Search over pressure for a set lattice parameter b in GaInP2 (Cm)

The question is at what pressure the lattice parameter b of GaInP2 (Cm) reaches 12.14 Å, to within 0.01 Å. It is answered by calculations with PBE+D3 in SIESTA 5.4.2. Worth bearing in mind that runs are limited to 0, 0.5, 1, 1.5 and 2 GPa.

At 1.5 GPa the calculation returns 12.09 Å.

Because pressure usually shortens the lattice parameters, and the current value is too low, 1 GPa is the setting to try next. It gives 12.12 Å.

On a straight line through the last two results, the target would lie at about 0.67 GPa. The nearest setting to hand is 0.5 GPa. It gives 12.14 Å.

This meets the target of 12.14 Å to within the tolerance, and the search ends.